**Selection by density of states near the Fermi level within films with (001) faces that contain carbon**

The task is to identify, among 11 films with (001) faces that contain carbon, one with a density of states near the Fermi level of 0.52 states/eV per atom within 0.02 states/eV per atom. Calculations with r2SCAN in VASP 6.6.1 are carried out for one candidate at a time.

The candidates and their mean nearest-neighbour distances, as known from earlier calculations, are summarised below.

| candidate | crystal structure | film | mean nearest-neighbour distance (Å) |
|---|---|---|---|
| HfC(001) | – | 12 Å, Hf at the surface | 2.27 |
| PaC2(001) | I4/mmm | 12.2 Å | 1.68 |
| LaC2(001) | I4/mmm | 13.1 Å | 1.71 |
| Hf2NbC3(001) | I4/mmm | 6.8 Å | 2.23 |
| Zn2C(001) | P4_2/mnm | 4.9 Å | 1.93 |
| Ta2NbC3(001) | Cmcm | 6.7 Å | 2.16 |
| Nb3CN2(001) | Immm | 9.4 Å | 2.12 |
| Ti3CN2(001) | I4/mmm | 6.4 Å | 2.08 |
| Hf3Nb2C5(001) | – | 12 Å, Nb at the surface | 2.19 |
| Zr2Hf3C5(001) | – | 12 Å, Zr at the surface | 2.29 |
| Nb2VCN2(001) | I4/mmm | 20.0 Å | 2.09 |

For films with (001) faces that contain carbon, a larger mean nearest-neighbour distance has mostly been accompanied by a lower density of states near the Fermi level in earlier results. This relation is used to direct the search.

The search started from Ta2NbC3(001), for which the calculated density of states near the Fermi level is 0.31 states/eV per atom. Since the value falls short of the target, the next candidate was chosen with a smaller mean nearest-neighbour distance. This is Zn2C(001), at 1.93 Å, and the result was 0.51 states/eV per atom. As this agrees with the target of 0.52 states/eV per atom, the crystal in question is the one sought, found after two runs.